### Target strain normal to the plane for AgAuF4 (I4/mcm): a scan over biaxial strain in the (001) plane

This search looks for the biaxial strain in the (001) plane that brings the strain normal to the plane of AgAuF4 (I4/mcm) to 2.2 %. A deviation of up to 0.2 % is accepted. All runs use PBEsol in GPAW. The set of possible settings was limited to -2, -1, +1 and +2 %.

At +2 %, the calculation yields -2.1 %. The value obtained so far is too low. Since a crystal that is stretched in a plane usually gets thinner across it, the search moves to -1 %. This run gives 1.1 %.

A linear estimate from the last two points puts the target near -2.0 %. We run at -2 %, the closest setting available. The result is 2.2 %. The result is within the tolerance. No further runs are needed.